## A target surface energy among films with (11-20) faces

Which of 15 films with (11-20) faces has a surface energy of 0.90 J/m², within 0.08 J/m²? We calculate the surface energy for one candidate at a time with PBEsol in GPAW 26.7.0. Each candidate's mean nearest-neighbour distance has been calculated before, and the values are gathered here.

| candidate | crystal structure | film | mean nearest-neighbour distance (Å) |
|---|---|---|---|
| AgInTe2(11-20) | P3m1 | 6.8 Å | 2.7162 |
| GeC5(11-20) | P3m1 | 6.9 Å | 1.5564 |
| ZnHgSeS(11-20) | P3m1 | 8.0 Å | 2.3824 |
| SnPb2Se3(11-20) | P-3m1 | 4.3 Å | 2.7710 |
| InAu2Bi(11-20) | P-6m2 | 8.8 Å | 2.8157 |
| YB2(11-20) | P6/mmm | 9.8 Å | 2.0468 |
| Cu2Ag(11-20) | P-3m1 | 6.7 Å | 2.4942 |
| Li2AlAuAs2(11-20) | R3m | 4.3 Å | 2.5031 |
| Ga5Sb3As2(11-20) | R3m | 6.3 Å | 2.5508 |
| Hf2NiPtGe2(11-20) | R3m | 6.3 Å | 2.4718 |
| In2AsP(11-20) | R-3m | 7.8 Å | 2.6392 |
| AlBN2(11-20) | R3m | 7.1 Å | 1.5943 |
| TiSiC2(11-20) | R3m | 7.9 Å | 1.8886 |
| Si5Pb(11-20) | P3m1 | 6.0 Å | 2.3797 |
| LiMoC2(11-20) | R-3m | 6.1 Å | 1.9804 |

Earlier work on films with (11-20) faces suggests a helpful rule for them: where the mean nearest-neighbour distance is larger, the surface energy is mostly lower. This guides the choice.

1. The first candidate is LiMoC2(11-20), with a surface energy of 1.19 J/m².
2. That is too high, so we turn to a crystal with a larger mean nearest-neighbour distance: YB2(11-20), whose mean nearest-neighbour distance is 2.0468 Å. It gives 2.31 J/m².
3. Against the rule of thumb, the result for YB2(11-20) moved away from the target, so the mean nearest-neighbour distance is clearly not all that counts. The search continues. With the result above the target, we try InAu2Bi(11-20), whose mean nearest-neighbour distance of 2.8157 Å is larger. Its result is 0.70 J/m².
4. The last two results, joined by a straight line, suggest a mean nearest-neighbour distance of about 2.7202 Å. The closest remaining match is AgInTe2(11-20), with 2.7162 Å, giving 0.23 J/m².
5. Here the trend fails: AgInTe2(11-20) lands further from the target, so factors other than the mean nearest-neighbour distance must play a part. The search goes on. With the result below the target, we try Si5Pb(11-20), whose mean nearest-neighbour distance of 2.3797 Å is smaller. Its result is 0.93 J/m².

That settles it: this is the crystal the search set out to find.